### Screening crystals that contain nitrogen for a target density

Which of 14 crystals that contain nitrogen reaches a density of 10.164 g/cm³ within 0.300 g/cm³? We answer this by calculating each candidate in turn with LDA in VASP.

We start from the mean atomic mass, which the table gives for each candidate.

| candidate | structure | mean atomic mass (u) |
|---|---|---|
| ZnSnN2 | Pca2_1 | 53.03 |
| TaNbVN3 | P3m1 | 61.14 |
| TiTaN2 | P4/mmm | 64.21 |
| AlGaIn4N6 | P3m1 | 53.34 |
| Ga2InN3 | P3m1 | 49.38 |
| HfVN2 | P-6m2 | 64.36 |
| Al3In3Sb2N4 | P3m1 | 60.41 |
| SnH5CBr3N2 | Amm2 | 33.62 |
| Sc4AlN5 | C2/m | 27.68 |
| TaMoN2 | P4/mmm | 76.23 |
| Cs2Zn3TeN2 | P6/mmm | 77.20 |
| TaMoCN | P3m1 | 75.73 |
| Zr2NbN3 | P-3m1 | 52.90 |
| HfNbN2 | P4/mmm | 74.85 |

The search draws on earlier results for crystals that contain nitrogen, in which the density is mostly higher where the mean atomic mass is higher.

ZnSnN2 comes first and gives 6.687 g/cm³. The value falls short, so we move to HfNbN2, with a higher mean atomic mass of 74.85 u. It returns 11.582 g/cm³. A linear estimate from the last two results suggests a mean atomic mass of about 68.53 u. Among those left, HfVN2 is nearest, at 64.36 u. Its result is 11.052 g/cm³. Too high. The next candidate, Al3In3Sb2N4, has a lower mean atomic mass (60.41 u) and yields 5.763 g/cm³. From a linear estimate, the target lies at a mean atomic mass of about 63.70 u. Among the candidates left, TiTaN2 is closest with 64.21 u, giving 10.895 g/cm³. A linear estimate from the last two results suggests a mean atomic mass of about 63.67 u. Among those left, TaNbVN3 is closest with 61.14 u. Its result is 10.365 g/cm³. This crystal meets 10.164 g/cm³, and the search concludes.